A target substitution energy among indium-doped crystals that contain oxygen

This search runs through 14 indium-doped crystals that contain oxygen one by one. It stops at a substitution energy of −2.11 eV, within 0.30 eV. All calculations use r2SCAN in VASP 6.6.1. Each candidate has a change in volume per atom from earlier calculations. These are listed below.

| candidate | crystal structure | defect | change in volume (%) |
|---|---|---|---|
| CdO | rock salt | In-doped, cell of 32 atoms | 0.472 |
| MgZnO2 | P4/mmm | In-doped, cell of 32 atoms | 4.248 |
| Ba2TiSnO6 | Fm-3m | In-doped, cell of 40 atoms | 1.184 |
| Mg3ZnGe2O8 | R-3m | In-doped, cell of 28 atoms | 3.739 |
| SnSiO4 | P-42_1m | In-doped, cell of 24 atoms | 1.082 |
| WSnO5 | C2 | In-doped, cell of 28 atoms | 1.349 |
| MgWO4 | P2/c | In-doped, cell of 24 atoms | 3.078 |
| MgGeO3 | R-3 | In-doped, cell of 40 atoms | 3.523 |
| BeTeO4 | I-4 | In-doped, cell of 30 atoms | 8.392 |
| ZrO2 | Pca2_1 | In-doped, cell of 24 atoms | 1.131 |
| Al2CdSnO6 | P-3m1 | In-doped, cell of 40 atoms | −3.908 |
| Ir3RuO8 | Cmmm | In-doped, cell of 24 atoms | 2.368 |
| MgScGaO4 | R3m | In-doped, cell of 28 atoms | 3.654 |
| HfWO4 | Cmmm | In-doped, cell of 24 atoms | 1.495 |

Earlier results cover indium-doped crystals that contain oxygen. In these, the substitution energy is mostly higher where the change in volume per atom is larger. The search uses this as a guide.

The first candidate is In-doped Ir3RuO8. Its substitution energy comes out at −1.32 eV. Too high. In-doped HfWO4, with a smaller change in volume per atom of 1.495 %, comes next. It yields −2.16 eV. The result matches −2.11 eV. This crystal is the answer.